We determine the pressure at which the volume per atom of Mg2SnO4 (spinel) reaches 10.67 Å³, within 0.03 Å³, using PBEsol calculations in VASP 6.6.1. Calculations are available only at 0, 2.5, 5 and 10 GPa.

Starting at 0 GPa, we obtain 11.28 Å³.

The value so far is too high. Since pressure lowers the volume per atom, the next run used 5 GPa, which gave 10.94 Å³.

A straight line through the two most recent points meets the target near 9.0 GPa. The run at 10 GPa, the nearest possible setting, yields 10.65 Å³.

The target of 10.67 Å³ is thus met within the tolerance, and the search stops here.

All runs are collected in the table below, in the order of execution.

```
pressure (GPa)  volume per atom (Å³)
0                              11.28
5                              10.94
10                             10.65
```